### Selecting among crystals that contain oxygen by density

The aim is to identify one of 14 crystals that contain oxygen with a density of 8.51 g/cm³, accurate to 0.10 g/cm³, and PBE calculations in VASP are carried out candidate by candidate.

The table below gives the mean atomic mass of each candidate, which is known beforehand.

```
candidate	structure	mean atomic mass (u)
LaLuTa2O8	P-1	67
Ba2ZnHgO4	P2	76
Zn2Cd3GeO6	P3m1	53
Ag2CO3	C2/m	46
Zn4SiSnO8	F-43m	38
MgZnMo2O8	P2	34
SiGeO4	P-42_1m	27
SrZrTiPbO6	Pm	53
La3Si2N3O4	Immm	48
HfMoO5	Pm	51
Mg2HgO3	Immm	50
VInO3	R3c	43
Bi3PO7	P-1	70
Hf3NbO8	P2/m	63
```

For crystals that contain oxygen, earlier results show that the mean atomic mass and the density mostly rise together, with a higher mean atomic mass usually coinciding with a higher density, and the search made use of this. The first calculation, for SiGeO4, returns 5.14 g/cm³. Since the target is undershot, the next candidate is LaLuTa2O8, whose mean atomic mass is higher at 67 u, and it returns 8.55 g/cm³. As this result meets the target within the tolerance, this crystal is the one being looked for, and the search was complete after two runs.